Finding a crystal with a chosen volume per atom among crystals of space group P-42m

Calculations with LDA in CP2K are used to find, among 12 crystals of space group P-42m, one whose volume per atom is 20.6 Å³ within 0.4 Å³. Candidates are taken one at a time. The mean atomic mass of each candidate is already known and is listed below.

| candidate | mean atomic mass (u) |
|---|---|
| Ga2In2Sb3P | 95.7 |
| Tl5CuSe8 | 122.7 |
| In5CuSe8 | 90.7 |
| AlGa2InAs4 | 72.6 |
| ZnAl2Te4 | 90.0 |
| Hg4Te2SeS | 146.1 |
| Zn4Te2SeS | 78.5 |
| Al4SbAs2P | 51.3 |
| Cd4Te2SeS | 102.0 |
| Ga4Sb2AsP | 78.5 |
| ScAl2GaN4 | 28.1 |
| AlGaIn2As4 | 78.3 |

Among crystals of space group P-42m, a higher mean atomic mass has mostly gone with a larger volume per atom in earlier results, and the choice of candidates is guided by this.

1. The first calculation, for Ga4Sb2AsP, yields 24.2 Å³.
2. This is too high, so the next candidate has a lower mean atomic mass: AlGa2InAs4, with 72.6 u. It gives 23.5 Å³.
3. Too high, so the search moves to a lower mean atomic mass. Al4SbAs2P, at 51.3 u, yields 23.1 Å³.
4. Since the result exceeds the target, ScAl2GaN4 is chosen next for its lower mean atomic mass of 28.1 u. Its value is 11.3 Å³.

The search ends here without a result. By the rule applied and the data gathered, the mean atomic mass of the wanted crystal ought to lie between 28.1 u and 51.3 u. No remaining candidate has a value in this window. The closest approach was 23.1 Å³, for Al4SbAs2P.